In this exercise, the band gap of 15 crystals that contain sodium is calculated candidate by candidate with r2SCAN in VASP, until one is found at 1.12 eV within 0.20 eV. We begin from the values of formation energy found in earlier calculations, which are given for each candidate in the table.

```
candidate     structure  formation energy (eV/atom)
Na3SbTe4           Cmmm                     -0.5882
Na2AgSn           F-43m                     -0.1705
NaSrIn2         Heusler                     -0.3337
NaFeAs2O6            R3                     -1.4816
Na2La2Si3O10     I4/mmm                     -3.0005
NaAsTe2          P4/mbm                     -0.1736
NaZn2Ge2         I4/mmm                     -0.1326
BaNaZrBiO6     P4_2/mmc                     -2.4409
NaTiO3             P4mm                     -2.3852
NaLiNb2O6            R3                     -2.8148
NaBr          rock salt                     -1.9072
NaLi3Ta4O12         R32                     -2.9460
NaBeBi         P6_3/mmc                     -0.1091
K3NaFeCl6          R-3m                     -1.8547
K3NaTe2O6           P-3                     -1.6575
```

The choice is guided by a tendency seen in earlier results for crystals that contain sodium: a higher formation energy mostly goes with a smaller band gap.

The first calculation, for NaSrIn2, yields a band gap of 0.00 eV.

Since the value is too low, the next candidate should have a lower formation energy. We choose Na3SbTe4 (-0.5882 eV/atom), which gives 0.00 eV.

The value lies below the target, which points to a crystal with a lower formation energy. For NaFeAs2O6, with -1.4816 eV/atom, the result is 1.26 eV.

This meets the requirement, and the search is complete after three runs.